Which of 10 crystals that contain oxygen has a minimum direct gap of 1.221 eV, within 0.100 eV? Candidates are calculated one by one with PBEsol in SIESTA 5.4.2. Earlier calculations supply formation energy for all candidates, listed below.

| candidate | formation energy (eV/atom) |
|---|---|
| NbInO4 (Cmmm) | -2.369 |
| ZrHfSi2O8 (I-4) | -3.323 |
| Li2TaNbO6 (Amm2) | -2.580 |
| Y2ScAlO6 (R-3) | -3.558 |
| ScIn3Cd2O8 (R-3m) | -1.973 |
| CaTiO3 (I4/mcm) | -3.388 |
| TiGeO4 (Cmmm) | -2.411 |
| LiInSnO4 (Pmc2_1) | -1.655 |
| Zr3TiO8 (C222) | -3.458 |
| LaNb2AgO7 (I-4m2) | -2.651 |

The choice follows a trend seen before in crystals that contain oxygen. A higher formation energy there mostly means a smaller minimum direct gap.

Starting with LiInSnO4, the minimum direct gap comes out as 0.246 eV. This lies below the target. A crystal with a lower formation energy is tried next: NbInO4, at -2.369 eV/atom. The result is 1.875 eV. The last two points, joined by a straight line, reach the target at formation energy ≈ -2.082 eV/atom. Next ScIn3Cd2O8 (-1.973 eV/atom): 1.506 eV. Search closed without a match. From the results so far and the selection rule, the wanted crystal should have a formation energy between -1.973 eV/atom and -1.655 eV/atom, but none of the untried candidates falls in that range. Closest result: 1.506 eV for ScIn3Cd2O8.